### Step by step: setting the volume per atom of GaAs (zinc blende) with the biaxial strain in the (110) plane

We look for the biaxial strain in the (110) plane at which GaAs (zinc blende) has a volume per atom of 23.7 Å³. A result within 0.1 Å³ of this counts as a match. All runs use GFN1-xTB in tblite. To answer this, we work with a short list of settings: -1, 0, +1 and +2 %. No other settings can be used for the runs.

We begin at +1 %. This first run gives 24.4 Å³. The value so far is too high. We know that stretching a crystal usually gives it more volume, so the next setting should lie on the side this points to. We try −1 %, which gives 23.8 Å³. That result lies within the tolerance, and we can stop here. The search took two runs.